The aim is to identify the share of Ge replaced by Sn for which SiGe3O8 (P2/m) exhibits a lattice parameter c of 9.0832 Å within 0.0300 Å. The calculations employ r2SCAN as implemented in the unnamed plane-wave code. Runs could be performed exclusively at 0, 33.3, 66.7 and 100 %, and no intermediate settings were considered.

An initial calculation at 33.3 % yields 8.9230 Å. Because the value is too low and one run alone does not reveal which way to proceed, a second calculation at 0 % is carried out. It returns 8.7206 Å. From a linear estimate through the last two points, the target is expected near 60 %. We therefore run at 66.7 %, the closest available setting, and obtain 9.0742 Å. This value lies within the tolerance, and the search therefore ends after three runs.